The question: which of 9 crystals that contain fluorine has a band gap of 0.9 eV, within 0.2 eV? The band gap is calculated with LDA in FLEUR, one candidate at a time. These calculations use structures that were relaxed with PBEsol. The mean atomic mass is available for all candidates:

```
candidate         structure  mean atomic mass (u)
NaLi2F3                P2/m                 15.64
SrPbF4               P4/mmm                 61.80
CaZnAsF              P4/nmm                 49.84
In2BiF               P4/nmm                114.40
BaSrF4               P4/mmm                 50.16
BaCdAsF              P4/nmm                 85.92
CsPbF3     cubic perovskite                 79.42
BaZnAsF              P4/nmm                 74.16
SrZnAsF              P4/nmm                 61.73
```

The trend holds within crystals that contain fluorine. Earlier results link a higher mean atomic mass to a smaller band gap in most cases. So the mean atomic mass guides the choice.

1. The search begins with NaLi2F3, which gives 7.4 eV.
2. Too high. The next choice is CsPbF3, whose mean atomic mass is higher, at 79.42 u. Its result is 2.5 eV.
3. The last result is too high. So the next candidate has a higher mean atomic mass: BaCdAsF, at 85.92 u. It gives 0.8 eV.

This is the crystal we were looking for. Its result matches the target, 0.9 eV.